## Searching crystals that contain nitrogen for a given minimum direct gap

The task is to find, among 12 crystals that contain nitrogen, one with a minimum direct gap of 0.98 eV ± 0.09 eV. The candidates are calculated one after another with r2SCAN in VASP. The following table gives the known mean atomic mass of every candidate.

```
candidate         mean atomic mass (u)
Sc2ZnSnN4 (Pm)                    41.3
GaIn5N6 (R3)                      60.7
Sc2AlInN4 (C2/m)                  36.0
Al2B3N5 (R3m)                     15.6
Al3BP2N2 (P-4m2)                  22.7
Y2AlIn3N6 (Amm2)                  52.8
AlGa4P4N (R3m)                    44.4
AlB3P2N2 (P3m1)                   18.7
YSc2InN4 (Cm)                     43.7
ScAl3B4N8 (Pm)                    17.6
AlIn3N4 (Pc)                      53.4
Y2ScN3 (Immm)                     44.1
```

For crystals that contain nitrogen, earlier results suggest that a higher mean atomic mass usually comes with a smaller minimum direct gap, so the choice follows that trend.

The first candidate is AlGa4P4N. Its minimum direct gap comes out as 0.61 eV. The result is below the target. The next candidate should have a lower mean atomic mass, and Sc2ZnSnN4 (mean atomic mass 41.3 u) gives 1.28 eV. A straight line through the last two results puts the target at a mean atomic mass of about 42.7 u. Of the remaining candidates, YSc2InN4 comes nearest (43.7 u) and gives 1.79 eV. The rule of thumb fails for YSc2InN4, whose result moved away from the target. The mean atomic mass is a guide, not a complete description, and further candidates are needed. A candidate with a higher mean atomic mass should bring the value down. The next one is Y2ScN3, whose mean atomic mass is 44.1 u, and it gives 0.96 eV. This crystal is the one sought, and the search ends.